The task is to find the strain along [100] under uniaxial stress at which YSc2N3 (Immm) has a maximum zone-centre phonon frequency without LO shift of 544.7 cm⁻¹, within 0.6 cm⁻¹. The calculations are carried out with PBEsol in Quantum ESPRESSO. Calculations are possible at -0.5, 0, +0.5 and +1 %, but not at any setting in between.

The first calculation is made at -0.5 % and gives 553.0 cm⁻¹. At the extreme setting the value is too high. With no setting further out to try, the search has to continue on the opposite side, and +0.5 % is the next candidate. Its result is 544.6 cm⁻¹. This is within the tolerance, so the search stops here. If we interpolate between the runs, exactly 544.7 cm⁻¹ corresponds to about +0.488 %.